The task is to find, among 9 indium-doped crystals that contain sulfur, a crystal whose substitution energy is 3.85 eV within 0.20 eV. Calculations with PBE+D3(BJ) in VASP treat one candidate after another. Previous calculations supply the following values of change in volume per atom:

| candidate | crystal structure | defect | change in volume (%) |
|---|---|---|---|
| TiSnSe2S2 | P3m1 | In-doped, cell of 24 atoms | -2.2 |
| TiNbSn2S8 | P3m1 | In-doped, cell of 36 atoms | -0.5 |
| VMoTeS3 | P3m1 | In-doped, cell of 24 atoms | 2.4 |
| W2Mo2Se3S5 | Cm | In-doped, cell of 24 atoms | 3.6 |
| MoS2 | P6_3/mmc | In-doped, cell of 24 atoms | 3.3 |
| SnS2 | CdI2 type | In-doped, cell of 27 atoms | -2.1 |
| PtSnS4 | P3m1 | In-doped, cell of 36 atoms | -1.8 |
| NbMoSe2S2 | P-6m2 | In-doped, cell of 24 atoms | 2.6 |
| TiMoSe2S2 | P-6m2 | In-doped, cell of 24 atoms | 2.4 |

Previous work on indium-doped crystals that contain sulfur shows that their changes in volume per atom and substitution energies mostly increase together, which guides the selection. For In-doped W2Mo2Se3S5, calculated first, the result is 5.11 eV. Since the value exceeds the target, In-doped VMoTeS3 follows, with a smaller change in volume per atom of 2.4 %. It yields 3.85 eV. With a value this close to the target of 3.85 eV, this crystal is the answer, found after two runs.